Matching a desired longitudinal speed of sound among crystals that contain scandium

Among 16 crystals that contain scandium, the search looks for one whose longitudinal speed of sound comes to 3.49 km/s, give or take 0.20 km/s, calculating candidates one by one with PET-OMat-S in UPET 0.3.1. The following table gives the known mean atomic mass for every candidate.

```json
[
  {"candidate": "Sc2AlBP4", "structure": "Cm", "mean atomic mass (u)": 31},
  {"candidate": "Sc2V2CoCu", "structure": "P4/mmm", "mean atomic mass (u)": 52},
  {"candidate": "YSc4N5", "structure": "I4/mmm", "mean atomic mass (u)": 34},
  {"candidate": "ScCo", "structure": "CsCl type", "mean atomic mass (u)": 52},
  {"candidate": "Sc3Zn", "structure": "Cu3Au type", "mean atomic mass (u)": 50},
  {"candidate": "GdScSi2", "structure": "Amm2", "mean atomic mass (u)": 65},
  {"candidate": "YSc2InN4", "structure": "I-4m2", "mean atomic mass (u)": 44},
  {"candidate": "ScTaIn2", "structure": "Cmmm", "mean atomic mass (u)": 114},
  {"candidate": "ScAl3Ga4N8", "structure": "Pm", "mean atomic mass (u)": 32},
  {"candidate": "ScIn7N8", "structure": "C2/m", "mean atomic mass (u)": 60},
  {"candidate": "Y2ScIn5N8", "structure": "Pm", "mean atomic mass (u)": 57},
  {"candidate": "YScIn2N4", "structure": "Pmm2", "mean atomic mass (u)": 52},
  {"candidate": "ScAl2GaN4", "structure": "Cm", "mean atomic mass (u)": 28},
  {"candidate": "La2ScFeO6", "structure": "Pm", "mean atomic mass (u)": 47},
  {"candidate": "ScAgSe2", "structure": "P4/mmm", "mean atomic mass (u)": 78},
  {"candidate": "ScHf2V", "structure": "Pmm2", "mean atomic mass (u)": 113}
]
```

Past results for crystals that contain scandium suggest that a higher mean atomic mass mostly comes with a lower longitudinal speed of sound. The search leans on that tendency when picking candidates. To start with, Y2ScIn5N8 is calculated and gives 6.25 km/s. Since the value is above the target, the search moves to a crystal with a higher mean atomic mass, namely ScHf2V (113 u), which gives 3.41 km/s. With that, the target of 3.49 km/s is met within the tolerance, and the search has found its crystal after two runs.